### Search over share of C replaced by Si for a chosen volume per atom of C (diamond)

For C (diamond) I look for the share of C replaced by Si that brings the volume per atom to 17.3 Å³, give or take 0.7 Å³, using PBE in GPAW. Runs are possible at 0, 37.5, 50, 87.5 and 100 % only, so I have to work with those points.

At 100 % the first run gives 20.5 Å³. Result of the first run too high, and that run used the extreme setting at its end of the range. So I can only move one way. 50 % gives 10.5 Å³. Drawing a straight line through the last two results, I expect the target near 84 %. I run the closest setting, 87.5 %, and get 17.6 Å³. That is within the tolerance, so I stop here after three runs.